We want to find the biaxial strain in its plane at which SnSe2 (single layer) has a band gap of 1.583 eV, give or take 0.006 eV. To get there we run GLLB-SC calculations in GPAW. These calculations use structures that were relaxed with a different method, PBE. The settings we can run are 0, +0.5, +1 and +2 %, and those are the only ones available to us.

Starting at 0 %, we get 1.544 eV. Starting at the edge of the available settings gave a value below what we want. Nothing lies past that edge, so the search can only continue inward, with +1 %. That run gives 1.611 eV. A straight line through the two most recent points crosses the target at about +0.58 %. Running at the nearest setting, +0.5 %, gives 1.582 eV. That is within the tolerance of the target, so the search ends here.